# Dependence of the strain normal to the plane of TaW4 (C2/m) on biaxial strain in the (001) plane

A target strain normal to the plane of 2.41 %, with a tolerance of 0.20 %, is set for TaW4 (C2/m). The required biaxial strain in the (001) plane is located by calculations with PBE in CP2K. The available settings are limited to -2.4, -1.2, +1.2 and +2.4 %.

The first run, at +1.2 %, gives -1.04 %.

Because a crystal that is stretched in a plane usually gets thinner across it, and the value so far is too low, the search was moved to -2.4 %. A value of 2.51 % was found. The tolerance is met, and the search is concluded after two runs.